We search 10 elemental crystals for one with a Young's modulus of 126 GPa within 10 GPa, calculating the Young's modulus with PET-MAD-S 1.6 in UPET 0.3.1 for one candidate at a time.

The following table gives the volume per atom of each candidate as obtained in earlier calculations.

\begin{tabular}{lrr}
\hline
candidate & structure & volume per atom (Å³) \\
\hline
W & bcc & 15.937 \\
Sn & diamond & 35.625 \\
Hf & hcp & 22.517 \\
Ru & fcc & 13.591 \\
Si & R-3 & 18.190 \\
Li & hcp & 21.133 \\
Sb & bcc & 26.829 \\
K & bcc & 75.388 \\
Hf & fcc & 22.476 \\
Nb & Fd-3m & 18.635 \\
\hline
\end{tabular}

Earlier results for elemental crystals show that those with a larger volume per atom mostly have a lower Young's modulus, and this trend guides the choice among the candidates.

A first calculation for Ru gives 382 GPa.

To bring the value down, we select Sn, whose volume per atom of 35.625 Å³ is larger, and obtain 49 GPa.

The last two results place the target at a volume per atom of about 30.530 Å³ on a straight line. Nearest among the remaining crystals is Sb (26.829 Å³), which gave 42 GPa.

For Sb, the value departs from the target instead of approaching it, so volume per atom only partly guides the choice. We proceed with further candidates. To bring the value up, we select W, whose volume per atom of 15.937 Å³ is smaller, and obtain 320 GPa.

The straight line through the last two results meets the target at a volume per atom of about 23.538 Å³, so Hf (hcp), with 22.517 Å³, comes next. It gives 122 GPa.

This crystal meets the requirement, and no further candidates need checking.